To answer at which pressure the density of Si2GeO6 (C222) reaches 2.82 g/cm³ within 0.01 g/cm³, runs with PBE in GPAW are carried out. Within this work, runs are possible at 0, 3, 6 and 12 GPa and at no other settings.

Starting at 0 GPa, the calculation gives 2.75 g/cm³.

It is known that pressure raises the density. With the present value too low, the next run therefore uses 6 GPa, which yields 2.89 g/cm³.

According to a linear estimate from the last two runs, the target lies near 3.0 GPa. The closest available setting, 3 GPa, gives 2.82 g/cm³.

The tolerance is satisfied at this point, which concludes the search.